One by one, 14 crystals of four elements can be calculated with GFN1-xTB in tblite 0.8.0. The question is which of them has a transverse speed of sound of 1.73 km/s, within 0.10 km/s. The mean atomic mass of every candidate is already known and listed below.

| candidate | structure | mean atomic mass (u) |
|---|---|---|
| Si4Ge2PbC3 | I-4m2 | 50 |
| Co2Ni2Si3Ge | Pm | 49 |
| B5SbAs2P2 | I-4m2 | 39 |
| In4AsP2N | P-42m | 76 |
| In6SbAsP4 | C222 | 84 |
| Al2Ga2AsP3 | Amm2 | 45 |
| Al2Ga4SbAs5 | P3m1 | 69 |
| TiSi8SnC10 | R3m | 26 |
| B5SbAsP3 | R3m | 34 |
| Al2GaIn2P5 | Cm | 51 |
| ZrTi5C2N2 | C2 | 38 |
| B5SbAs2P2 | R3m | 39 |
| AlB4As4N | R3m | 38 |
| Al2Ga4As3P3 | Cm | 54 |

Earlier results for crystals of four elements show that those with a higher mean atomic mass mostly have a lower transverse speed of sound. This guides the choice of the next candidate.

First up is In4AsP2N, which gives 1.94 km/s. That is too high, so the next candidate should have a higher mean atomic mass: In6SbAsP4, at 84 u. It gives 1.78 km/s. That matches the target of 1.73 km/s within the tolerance, so the search ends with this crystal.